We want to find, among 8 crystals with the zinc-blende structure, one whose band gap is 1.23 eV to within 0.06 eV. Each candidate is calculated in turn with LDA in CP2K. Structure relaxation was done separately with PBE before the calculations shown here. We already have the mean atomic mass for all candidates, and it is listed here.

| candidate | mean atomic mass (u) |
|---|---|
| ZnO | 40.69 |
| InN | 64.41 |
| BN | 12.41 |
| SiGe | 50.36 |
| GaAs | 72.32 |
| CrSe | 65.48 |
| InSb | 118.29 |
| SiC | 20.05 |

For crystals with the zinc-blende structure, earlier results suggest that the mean atomic mass and the band gap mostly move in opposite directions, so those with a higher mean atomic mass tend to have a smaller band gap. This guides the choice. The search begins with GaAs, at 0.00 eV. Because the result is too low, we choose ZnO next, whose mean atomic mass of 40.69 u is lower. Its value is 0.51 eV. Below target. The next choice is SiC, with a lower mean atomic mass of 20.05 u. Its result is 1.40 eV. The search is closed without a match. In the course of three runs, the computed results and the search rule together indicated that the crystal we want should have a mean atomic mass between 20.05 u and 40.69 u, yet none of the candidates still left to try has a mean atomic mass in that span. The closest we came was with SiC, at 1.40 eV.